# Screening crystals that contain aluminium for a chosen mean nearest-neighbour distance

We are looking for a mean nearest-neighbour distance of 2.1979 Å, within 0.0300 Å, among 12 crystals that contain aluminium. The mean nearest-neighbour distance is calculated for one crystal at a time, with PBEsol in VASP 6.6.1.

Each candidate's mean atomic mass is known in advance and listed here.

```json
[
  {"candidate": "AlSb3As3P", "structure": "Pm", "mean atomic mass (u)": 81.0},
  {"candidate": "Al3BC3", "structure": "P6_3/mmc", "mean atomic mass (u)": 18.3},
  {"candidate": "YSc2AlInN5", "structure": "C2/m", "mean atomic mass (u)": 39.1},
  {"candidate": "AlGa5In2P8", "structure": "P3m1", "mean atomic mass (u)": 53.3},
  {"candidate": "Al2Ga2As3P", "structure": "Pm", "mean atomic mass (u)": 56.1},
  {"candidate": "Al2Ni", "structure": "C2/m", "mean atomic mass (u)": 37.6},
  {"candidate": "AlFe4GeO8", "structure": "F-43m", "mean atomic mass (u)": 32.2},
  {"candidate": "YbAl2Sb2", "structure": "P-3m1", "mean atomic mass (u)": 94.1},
  {"candidate": "AlNiCuAg", "structure": "F-43m", "mean atomic mass (u)": 64.3},
  {"candidate": "MnAl2ReGe2", "structure": "P-4m2", "mean atomic mass (u)": 73.4},
  {"candidate": "Al3GaIn2N6", "structure": "P3m1", "mean atomic mass (u)": 38.7},
  {"candidate": "AlIn2TlSbAs3", "structure": "Cm", "mean atomic mass (u)": 100.9}
]
```

For crystals that contain aluminium, earlier results show the mean atomic mass and the mean nearest-neighbour distance mostly rising together, so a higher mean atomic mass suggests a larger mean nearest-neighbour distance. That guides our choice.

As a first try we take AlFe4GeO8. The calculated mean nearest-neighbour distance is 1.8616 Å. Being below the target, the result points to a higher mean atomic mass. For AlNiCuAg (mean atomic mass 64.3 u), the calculation gave 2.5677 Å. Using a linear estimate through the last two points, we aim for a mean atomic mass of about 47.5 u. That leads us to AlGa5In2P8, with 53.3 u, and the result is 2.3867 Å. The last two results define a straight line that meets the target at a mean atomic mass of around 41.8 u. The nearest remaining crystal is YSc2AlInN5 (39.1 u), which gives 2.1810 Å. The result is close enough, so the search can stop here with this crystal.